### Choice of biaxial strain in the (0001) plane to reach a specified volume per atom for Na2BiSbO6 (R3)

This section determines, by MACE-MPA-0 calculations in MACE, the biaxial strain in the (0001) plane that brings the volume per atom of Na2BiSbO6 (R3) to 14.356 Å³ with a tolerance of 0.030 Å³. Calculations can be run only at the following settings: -1, 0, +1 and +2 %.

Starting at 0 % yields 14.158 Å³. It is known that stretching a crystal usually gives it more volume. With the present value too low, the search therefore moves to +2 %, which returns 14.548 Å³. On a linear estimate from the two most recent runs, the target lies near +1.0 %. A run at +1 %, the nearest available setting, gives 14.352 Å³. This is within tolerance of the target, so the search ends here.